I searched for the biaxial strain in the (0001) plane that gave AlGaPN (P3m1) a strain normal to the plane of 0.89 % within 0.09 %, calculating each setting with r2SCAN in VASP 6.6.1. The calculations could only be run at -2, -1, +1 and +2 %.

My first run was at -1 %. It gave 0.44 %. The result so far was too low, and a crystal that is stretched in a plane usually gets thinner across it. That pointed to -2 % as the next setting, which gave 0.87 %. That was within the tolerance of the target, so the search stopped there.